Selection of crystals of three elements by volume per atom

Among 13 crystals of three elements, one is sought whose volume per atom equals 18.1 Å³, to within 0.7 Å³. Candidates are calculated one after another with PBEsol, using VASP 6.6.1.

Each candidate's mean atomic mass has been determined previously and is shown below.

```
candidate          mean atomic mass (u)
CdPbSe2 (P-4m2)                     119
Hf3TiN4 (Pm-3m)                      80
ZnHg3Se4 (P-43m)                    123
Mg3SeO6 (R-3)                        25
TaNbAl6 (P4/mmm)                     54
AgGaS2 (R3m)                         60
GePbC (P3m1)                         97
GeSn3O8 (R3m)                        46
LaSc2S3 (Immm)                       54
FeNi3Pt2 (P4/mmm)                   104
Na3AgF4 (Pm-3m)                      32
Sc4SN3 (Pm-3m)                       32
Hf6FeSb2 (P-62m)                    152
```

Among crystals of three elements, previous calculations indicate that a higher mean atomic mass generally accompanies a larger volume per atom. The search is directed accordingly. Starting with Mg3SeO6, the calculated volume per atom amounts to 10.3 Å³. The value lies below the target. The next candidate is therefore AgGaS2, with a higher mean atomic mass of 60 u, and its calculation yields 18.6 Å³. The result matches the target of 18.1 Å³, so this crystal is the one sought, found after two runs.